Using EAM in LAMMPS, we will calculate the elastic constant C44 of 9 crystals of space group P4/mmm that contain copper one by one until we find one at 97.41 GPa, allowing a deviation of 2.00 GPa. Earlier calculations give the volume per atom of each candidate, listed in the table below.

```
candidate   volume per atom (Å³)
TiAlCu2                     14.6
NiCu2Pt                     11.7
Co2NiCu                     11.2
CoCu9Pt2                    11.7
CoCuAg2                     14.6
ZrTiCu2                     15.3
CuAg                        14.6
NiCu4Ag2Pt                  13.6
Fe6NiCu                     11.8
```

What do earlier results for crystals of space group P4/mmm that contain copper tell us? Mostly, a larger volume per atom goes together with a lower elastic constant C44, and we will let this guide the choice.

We begin with Fe6NiCu. Its calculated elastic constant C44 is 106.37 GPa. That is too high, so next is a crystal with a larger volume per atom: TiAlCu2, at 14.6 Å³. It gives 63.57 GPa. This is too low, so a crystal with a smaller volume per atom is taken next: NiCu4Ag2Pt, with 13.6 Å³. It gives 68.91 GPa. After three runs, it is time to take stock. The rule behind the search, together with the results we have, places the wanted volume per atom between 11.8 Å³ and 13.6 Å³. No candidate that is still untried lies in that range. Of everything computed, Fe6NiCu came nearest, at 106.37 GPa.